The task is to determine at which biaxial strain in the (0001) plane the Fermi velocity of LuSi2 (P6/mmm) comes to 7.03 ×10⁵ m/s within 0.01 ×10⁵ m/s. Each run is a PBE calculation in FLEUR. Runs are available only at 0, +0.5, +1 and +1.5 %, and no intermediate settings may be used.

Starting at 0 %, we find 6.89 ×10⁵ m/s.

The first run sat at the very edge of the available settings, and its value came out too low. That leaves only one direction in which to move, so the next run uses +0.5 %. The result is 6.95 ×10⁵ m/s.

Drawing a straight line through the last two results, we expect the target near +1.17 %. We therefore run at +1 %, the closest setting available, and obtain 7.03 ×10⁵ m/s.

This falls within the tolerance, and with it the search ends after three runs in all.

The runs discussed so far are gathered here, listed in the order in which they were performed.

```
strain (%),mean Fermi velocity (×10⁵ m/s)
0,6.89
0.5,6.95
1,7.03
```